Searching crystals of space group Im-3m for one with a wanted shear modulus

Here is how I searched the 12 crystals of space group Im-3m for one with a shear modulus of 114 GPa, to within 4 GPa. Each shear modulus was calculated separately with PBEsol in VASP. Each candidate's mean nearest-neighbour distance was already available from earlier calculations, and the table below lists them.

\begin{tabular}{lr}
\hline
candidate & mean nearest-neighbour distance (Å) \\
\hline
Cs3RbF4 & 3.068 \\
Cs3RbCl4 & 3.493 \\
Ru3OsSi4 & 2.527 \\
Cs3RbBr4 & 3.648 \\
K4BrCl3 & 3.286 \\
LiSc3Pd4 & 2.778 \\
Y4Cd3Hg & 3.188 \\
Sc4Cu3Ag & 2.825 \\
Cs3RbI4 & 3.879 \\
Al4NiRh3 & 2.557 \\
Sc4CuAg3 & 2.898 \\
Al4Ni3Pt & 2.532 \\
\hline
\end{tabular}

For crystals of space group Im-3m, earlier results show the mean nearest-neighbour distance and shear modulus mostly move in opposite directions: where the mean nearest-neighbour distance is larger, the shear modulus is mostly lower. That guided the choice.

The first candidate was Cs3RbI4, with a shear modulus of 8 GPa. To bring the value up, the next candidate needed a smaller mean nearest-neighbour distance, so I took Al4NiRh3 (2.557 Å), which gave 49 GPa. Since the result was below the target, I moved to Ru3OsSi4, with a smaller mean nearest-neighbour distance of 2.527 Å, and got 124 GPa. This was too high, which called for a larger mean nearest-neighbour distance. I chose Al4Ni3Pt at 2.532 Å, and the result was 68 GPa. After four runs, the search has come up empty. Going by the results so far and the rule we used to pick candidates, the crystal we want should have a mean nearest-neighbour distance between 2.527 Å and 2.532 Å, but none of the untried candidates falls in that range. The closest we got was Ru3OsSi4's, at 124 GPa.